At what pressure does Sr3Hf2SnO9 (P4/mmm) reach a mean nearest-neighbour distance of 2.1854 Å, within 0.0020 Å? To find out, I run calculations with PET-OMat-S+D3(BJ) in UPET. The calculations can be set up at 0, 2.5, 5 and 7.5 GPa, and at no other settings.

Starting at 0 GPa, the calculation gives 2.2174 Å. The value so far is too high. Since pressure usually brings the atoms closer together, the next run moves to 2.5 GPa, which gives 2.2065 Å.

From the last two runs, a linear estimate gives 7.3 GPa. The closest setting available is 7.5 GPa, and it gives 2.1868 Å. This lies within the tolerance of the target, so the search ends here.

The runs described so far are listed below in the order in which they were done.

```
pressure (GPa)  mean nearest-neighbour distance (Å)
0                                            2.2174
2.5                                          2.2065
7.5                                          2.1868
```